The aim of this search is to find which of 10 crystals that contain aluminium has a formation energy of −2.053 eV/atom, within 0.050 eV/atom. The formation energy is calculated for one candidate at a time with PBEsol in Quantum ESPRESSO. Earlier calculations give the following values of the mean nearest-neighbour distance for the candidates.

```
candidate           mean nearest-neighbour distance (Å)
AlGaIn2S6 (R3)                                    2.420
TiNb2Al (P4/mmm)                                  2.796
Al4As3P (P-43m)                                   2.414
AlCoO3 (R-3)                                      1.864
AlCuRh (P3m1)                                     2.519
AlGa2In2As3P2 (Cm)                                2.436
Sc3Al2InN6 (Amm2)                                 2.008
AlRu2Mo (Heusler)                                 2.620
ScAlIn2N4 (I-4m2)                                 2.139
Mn2ZnAl (P4/mmm)                                  2.585
```

Among crystals that contain aluminium, earlier results indicate that a larger mean nearest-neighbour distance mostly goes with a higher formation energy. The selection of candidates is guided accordingly.

The search started from TiNb2Al, for which the calculated formation energy is −0.120 eV/atom. As the value is too high, the search moved to a smaller mean nearest-neighbour distance, taking AlCoO3 (1.864 Å). The outcome was −2.024 eV/atom. This crystal meets the requirement, and the search is accordingly closed.